A search over the biaxial strain in the (0001) plane for a wanted in-plane stress of Ti4CrN3 (P6_3/mmc)

We look for the biaxial strain in the (0001) plane that brings the in-plane stress of Ti4CrN3 (P6_3/mmc) to −3.8 GPa within 0.4 GPa, calculating with PET-OMat-S in UPET. The possible settings for a run are limited to -1, -0.5, +0.5 and +1 %, so the answer has to be found among these values.

Run 1 is made at +0.5 %. It gives 1.9 GPa. Because more stretching needs more tensile stress, a result that is too high tells us which side to search next. The protocol takes −1 % and obtains −3.9 GPa. This value satisfies the tolerance, so the protocol stops at this point. If the runs are interpolated, the setting for exactly −3.8 GPa comes out at roughly −0.974 %.